This search covers 11 crystals that contain silver. The goal is an elastic constant C13 of 24.8 GPa, within 3.0 GPa. Candidates are calculated one at a time with PET-OMAD-S in UPET 0.3.1. Previous calculations provide the formation energy for all candidates. They are listed in the following table.

| candidate | formation energy (eV/atom) |
|---|---|
| AlAgSiTe4 (I-4) | −0.18 |
| AgAuSn (R3m) | 0.05 |
| Cs2InAgI6 (P4/mmm) | −0.98 |
| CuAg5Sn6 (R-3) | 0.01 |
| Zr4AgAu (P4/mmm) | −0.27 |
| Zn3CuAg (P3m1) | 0.01 |
| Lu4Ag2AuPt (R-3m) | −0.73 |
| BaAgAs (P-6m2) | −0.75 |
| Cu3AgRu4 (R-3m) | 0.39 |
| AlAg2Ru2As (P4mm) | 0.03 |
| ZnCuAgSiSe4 (I-4) | −0.35 |

Among crystals that contain silver, a higher formation energy mostly goes with a higher elastic constant C13. This is known from earlier results. It guides the choice of candidates. The first candidate is Zn3CuAg. Its elastic constant C13 comes out as 58.8 GPa. This is too high. So we pick a crystal with a lower formation energy: Zr4AgAu, with −0.27 eV/atom. It gives 107.8 GPa. With Zr4AgAu, the result moved in the wrong direction. The rule of thumb failed here. Other factors besides the formation energy must matter. The search goes on. We are above the target. Next is Cs2InAgI6, with a lower formation energy of −0.98 eV/atom. Its result is 10.9 GPa. A straight line through the last two results puts the target at a formation energy of about −0.88 eV/atom. Of the remaining candidates, BaAgAs comes nearest, with −0.75 eV/atom. It gives 23.1 GPa. The tolerance is met. We have found the crystal we were looking for.